Finding the biaxial strain in the (001) plane at which Ta2NbSi6 (C222) reaches a target volume per atom

Using VASP 6.6.1 with PBE, we search for the biaxial strain in the (001) plane that gives Ta2NbSi6 (C222) a volume per atom of 14.88 Å³, accepting any result within 0.03 Å³ of this value. Within the present set of calculations, the setting can take only the values 0, +0.8, +1.6 and +2.4 %, and values in between are not accessible.

At 0 %, the starting point of the search, the result is 14.68 Å³. As the current result is too low and stretching a crystal usually gives it more volume, the search continues on the side this indicates, with +0.8 %. That run gives 14.88 Å³. With this value inside the tolerance, the search is complete after two runs.